Search over pressure for a target lattice parameter a in BaMgBiCl (P4/nmm)

The following runs, performed with PBEsol in VASP, seek the pressure that brings the lattice parameter a of BaMgBiCl (P4/nmm) to 5.6496 Å, with a tolerance of 0.0060 Å. Calculations are available only at the following settings: 0, 0.5, 1 and 1.5 GPa.

Starting at 1 GPa, the value obtained is 5.5689 Å. So far the result is too low. It is known that pressure usually shortens the lattice parameters. The search therefore moves to 0.5 GPa, which yields 5.6099 Å. A linear estimate based on the last two results places the target near 0.02 GPa. The closest setting that can be used is 0 GPa, and it yields 5.6536 Å. This value meets the target of 5.6496 Å within the tolerance, which concludes the search.

The runs described above are listed below in the order in which they were carried out.

| pressure (GPa) | a (Å) |
|---|---|
| 1 | 5.5689 |
| 0.5 | 5.6099 |
| 0 | 5.6536 |